The aim of this search is to identify, among 9 indium-doped crystals, one whose maximum gap near the Fermi level equals 4.5 eV to within 0.2 eV. Each candidate was calculated individually with VASP at the PBEsol level.

Each candidate's change in volume per atom is already known from earlier calculations, and the values are tabulated as follows.

```
candidate   crystal structure                      defect  change in volume (%)
ScAlO3                    R3c  In-doped, cell of 40 atoms                 3.911
Mg2Cd2Te3S               Pmm2  In-doped, cell of 32 atoms                 1.081
TiMnO3                    R-3  In-doped, cell of 40 atoms                 0.998
Al2O3                    R-3c  In-doped, cell of 40 atoms                 2.964
LiCd5O3F5                 R3m  In-doped, cell of 28 atoms                −0.714
Si4SnC5                  P3m1  In-doped, cell of 40 atoms                −0.218
CdPbS2                   R-3m  In-doped, cell of 28 atoms                −1.111
Cd5SeS4                    Cm  In-doped, cell of 30 atoms                 1.198
Mg2SiGeN4                  Pc  In-doped, cell of 32 atoms                 2.759
```

Among indium-doped crystals, a larger change in volume per atom has in earlier results mostly gone with a larger maximum gap near the Fermi level. The selection of candidates was guided accordingly.

1. The first calculation, for In-doped TiMnO3, yields a maximum gap near the Fermi level of 0.8 eV.
2. Since the result is too low, a candidate with a larger change in volume per atom was selected, namely In-doped ScAlO3 (3.911 %), which gives 4.6 eV.

This crystal is therefore the one sought, and the search ends here.